Which of 10 crystals of two elements has a volume per atom of 13.10 Å³ (tolerance 0.80 Å³)? Candidates are evaluated sequentially with BLYP+D3(BJ) in GPAW 26.7.0. The following table lists the known mean atomic mass of each candidate.

```
candidate    structure  mean atomic mass (u)
GaN           wurtzite                    42
SnS2         CdI2 type                    61
InTe         rock salt                   121
TiNi         CsCl type                    53
CdO          rock salt                    64
NiO          rock salt                    37
CdTe       zinc blende                   120
YSb          rock salt                   105
PtSe2        CdI2 type                   118
ZrB2            P6/mmm                    38
```

Earlier results for crystals of two elements show that a higher mean atomic mass mostly accompanies a larger volume per atom. This trend guides the choice of candidates.

The search starts with InTe: 29.98 Å³. The next candidate, TiNi, has a lower mean atomic mass of 53 u, chosen because the last result was too high. Its result is 12.80 Å³. This crystal is therefore identified as the one sought, and no further candidates are examined.